We want to find which of 10 crystals of space group P-4m2 has a minimum direct gap of 0.415 eV, within 0.100 eV. We calculate the minimum direct gap for one candidate at a time with PW91 in VASP. The table below lists the volume per atom for each candidate, taken from earlier calculations.

```
candidate  volume per atom (Å³)
LaTaO4                     12.8
CdHgS2                     26.6
YTaO4                      11.7
LuTaO4                     11.3
InAlN2                     13.1
Si7Ge8Sn                   23.0
ScTaO4                     10.8
ZrHfS4                     20.7
Si3Ge4Sn                   23.9
GaAlN2                     11.2
```

The choice follows a trend from earlier results. In crystals of space group P-4m2, the minimum direct gap is mostly smaller when the volume per atom is larger.

Our first calculation treats ZrHfS4 and gives a minimum direct gap of 0.912 eV.

Since the last value is too high, the next candidate is Si7Ge8Sn, with a larger volume per atom of 23.0 Å³. We obtain 0.347 eV.

The search stops here, after two runs, because this crystal meets the target closely enough.